### Matching a wanted band gap within crystals with the antifluorite structure

We search 8 crystals with the antifluorite structure for a band gap of 7.6 eV, allowing 0.1 eV. The band gap of each candidate is computed separately with Hartree–Fock in the unnamed plane-wave code.

The table below lists the mean atomic mass of each candidate, which is already known:

| candidate | mean atomic mass (u) |
|---|---|
| Li2Se | 30.95 |
| K2Te | 68.60 |
| Li2Te | 47.16 |
| Li2S | 15.31 |
| K2S | 36.75 |
| Be2C | 10.01 |
| K2O | 31.40 |
| Li2O | 9.96 |

For crystals with the antifluorite structure, earlier results link a higher mean atomic mass to a smaller band gap in most cases. Candidates are picked with this in mind. Starting with Li2Te, we obtain 8.3 eV. Since the value is above the target, we turn to K2Te, with a higher mean atomic mass of 68.60 u. It returns 7.6 eV. The result is close enough to 7.6 eV, and this crystal completes the search.